Selecting from crystals of space group R-3m by their volumes per atom

The search concerns 14 crystals of space group R-3m, and the goal is a volume per atom of 30.02 Å³, within 1.00 Å³. With rev-vdW-DF2 in CP2K, the candidates are calculated one at a time. As a guide, the known mean atomic mass of each candidate is collected in the table that follows.

```
candidate	mean atomic mass (u)
CdCl2	61.1
MgAl	25.6
NbSe2	83.6
Sb2S3	67.9
Cd2SeS	84.0
Ti4NbN5	35.4
Cs4HgP2	113.5
CdI2	122.1
Zr2Si	70.2
Bi2TeS2	121.9
In2PN	68.7
Zr2Hf2CN3	74.2
Ge2SeS	64.1
Mg3ZnSe4	56.8
```

In the search that follows, one guide is the trend seen earlier for crystals of space group R-3m: where the mean atomic mass is higher, the volume per atom is mostly larger as well. The search starts with Mg3ZnSe4. Its volume per atom is 20.81 Å³. Since the value falls short of the target, the search moves to Cd2SeS, whose mean atomic mass of 84.0 u is higher. Its result is 22.26 Å³. With the last value too low, Bi2TeS2 is taken next, as its mean atomic mass (121.9 u) is higher. The calculation yields 29.33 Å³. With this result inside the tolerance, the search among the crystals stops here.